Tuning Ca2ScNbO6 (P4/mmm) to a chosen density by varying the pressure

Using Quantum ESPRESSO 7.5 with PBEsol, we search for the pressure at which Ca2ScNbO6 (P4/mmm) has a density of 4.126 g/cm³, to within 0.005 g/cm³. Runs can be done at 0, 1.5, 3 and 4.5 GPa, but not at any setting in between or beyond.

We start at 0 GPa and get 4.092 g/cm³.

So far the value is too low. Since pressure raises the density, the next setting to try is 1.5 GPa, which gives 4.128 g/cm³.

With 4.128 g/cm³ at 1.5 GPa, the target of 4.126 g/cm³ is met after two runs.